Searching crystals of space group Pm for a target effective hole mass

The question here is which of 10 crystals of space group Pm has an effective hole mass of 2.189 mₑ, to within 0.090 mₑ. We calculate the effective hole mass for one candidate at a time with LDA in GPAW. Before these calculations, all structures had been relaxed using PBEsol.

The band gap of each candidate is already known from earlier calculations and is listed below.

```
candidate,band gap (eV)
MgZn2CdO4,0.6
AlGa2InAsP3,1.0
NbVO5,0.9
Al8SbAs7,1.1
TaNb2VO10,1.6
Mg2ZnCdTe4,1.1
YAl4Ga3N8,2.4
MgZnGe2O4,1.7
Mg2Zn2Te3Se,0.6
Ga3AlN4,2.6
```

For crystals of space group Pm, previous results suggest that the effective hole mass is usually larger when the band gap is larger. This steers the search.

Starting with MgZn2CdO4, the result is 0.456 mₑ.

The result is too low. Choosing a larger band gap, we take TaNb2VO10, whose band gap is 1.6 eV, and get 2.248 mₑ.

The result meets the target of 2.189 mₑ, so this is the crystal we wanted.